**Selecting one of the crystals that contain nitrogen by its band gap**

The question is which of 12 crystals that contain nitrogen has a band gap of 1.775 eV, within 0.090 eV. The band gap was calculated for one candidate at a time, with PBE in SIESTA 5.4.2. Before these calculations, the structures were relaxed with a different method, PBEsol.

For guidance, the table gives the known mean atomic mass of every candidate.

\begin{tabular}{lrr}
\hline
candidate & structure & mean atomic mass (u) \\
\hline
RbInH8N4 & P4/n & 18.88 \\
Sc4AlN5 & I4/m & 27.68 \\
ScAlN2 & R-3m & 24.99 \\
TiMoN & I-4m2 & 52.61 \\
Al3InN4 & Pm & 31.47 \\
Hf3WMo2C3N3 & P31m & 82.44 \\
AlGa2In3N6 & P31m & 49.58 \\
YAlGa2N4 & P3m1 & 38.92 \\
Hf8Al4CN3 & P-3m1 & 99.37 \\
Ga4AsP2N & Ima2 & 53.72 \\
B4AsN3 & Pmm2 & 20.02 \\
B3P2N & Cmc2\_1 & 18.06 \\
\hline
\end{tabular}

The choice of the next candidate is guided by earlier results for crystals that contain nitrogen, in which a higher mean atomic mass mostly coincided with a smaller band gap.

Starting with Ga4AsP2N, the result is 0.000 eV. That is too low, so the next candidate should have a lower mean atomic mass: B3P2N, at 18.06 u. It gave 1.745 eV. That matches the target of 1.775 eV, so this crystal is the one looked for.